Search among 12 crystals that contain silver for an elastic constant C12 of 188 GPa, tolerance 3 GPa. Method: PET-MAD-S 1.6 in UPET 0.3.1, one candidate per run.

The candidates and their formation energy, as found in earlier calculations, are as follows.

```
candidate      structure  formation energy (eV/atom)
NbAgRu2          Heusler                        0.09
NaSc2AgTe2Se2     P4/mmm                       -1.19
Ag3Au2Pd3           P4mm                       -0.07
InAg2Sb            P-6m2                        0.04
InAgCl2             R-3m                       -0.76
AgAuSn2            P-3m1                       -0.04
Rb5AgSe3           P-62m                       -1.00
Ca3Ag3BiP2           P-6                       -0.76
AlCu2Ag            P-3m1                        0.00
Cs2AgBiSb2         P-4m2                       -0.36
LiMgAgSn           F-43m                       -0.27
AlGaAg2Te4           I-4                       -0.40
```

In earlier results for crystals that contain silver, formation energy and elastic constant C12 mostly rise together. A higher formation energy points to a higher elastic constant C12. The next candidate is picked on that basis. InAgCl2 is calculated first and gives 28 GPa. Too low. We choose NbAgRu2, with a higher formation energy of 0.09 eV/atom. It gives 190 GPa. This is the crystal in question, and the search is done.